### Finding a crystal with a target density among crystals of three elements

This search goes through 17 crystals of three elements to find one whose density is 6.46 g/cm³, within 0.20 g/cm³. Candidates are run one at a time with PBE in VASP. To guide the choice, here is the mean atomic mass of every candidate, known before the search.

```
candidate,mean atomic mass (u)
CaGe4N (F-43m),57
GeSn2N2 (C2/m),68
MgGe2N3 (Cmc2_1),35
Rb2Zn2P (P-3m1),67
In3SbAs2 (P2),103
TlHg3S2 (Pmm2),145
TiH3Br (P4mm),26
AlIn2Sb3 (R-3m),104
YNbN3 (P4/mbm),45
Ga2BAs3 (P-62m),63
Al2BSe (P-3m1),36
NbPdSe3 (cubic perovskite),87
Mg5SnN2 (P3m1),34
TaInS3 (I4/mcm),78
SrMgP (P6_3/mmc),48
Al2CuIr (Cmme),77
CdSb2O4 (P-1),60
```

To choose the next candidate, the workflow relies on earlier results for crystals of three elements: in these, a higher mean atomic mass mostly comes with a higher density.

The first candidate is TaInS3, and its density comes out as 5.98 g/cm³. That is too low, so the next candidate has a higher mean atomic mass: NbPdSe3, with 87 u. It gives 6.45 g/cm³. With 6.45 g/cm³, NbPdSe3 meets the target. In total we needed two runs.